At which pressure does the density of KF (rock salt) reach 2.777 g/cm³, within 0.020 g/cm³? We answer this with calculations using PBEsol in GPAW 26.7.0. Runs are available at 0, 3, 6 and 9 GPa and at no other settings.

To begin, we try 0 GPa. The result is 2.592 g/cm³. The value so far is too low. We know that pressure raises the density, so the next setting to try is 3 GPa. It gives 2.790 g/cm³. This is within the tolerance of the target, so the search ends here after two runs.